### Searching crystals of three elements for a target formation energy

Which of 10 crystals of three elements has a formation energy of -1.3671 eV/atom, within 0.0600 eV/atom? The formation energy is calculated with PBE in SIESTA, one candidate at a time. Candidates with their known mean atomic mass:

```
candidate     structure  mean atomic mass (u)
YAlN2              Ima2                    36
CoNiCu2            P3m1                    61
VWSi4              Amm2                    58
ZrTiO4             Pmma                    34
Co2Rh2Ru         I4/mmm                    85
LiTi2Ag            P4mm                    53
CoNiO3              R3c                    33
PdSiAs     half-Heusler                    70
Ni4RuSi10          Immm                    41
ZrSn3C4           P-43m                    62
```

Among crystals of three elements, a higher mean atomic mass has mostly gone with a higher formation energy in earlier results, and the choice follows this.

1. First: Ni4RuSi10, giving -0.3586 eV/atom.
2. The result is too high. ZrTiO4, with the lower mean atomic mass of 34 u, follows and gives -3.2780 eV/atom.
3. Linear estimate from the last two results: mean atomic mass about 39 u. Closest remaining: YAlN2 at 36 u, result -1.3748 eV/atom.

This is the crystal sought. The search took three runs.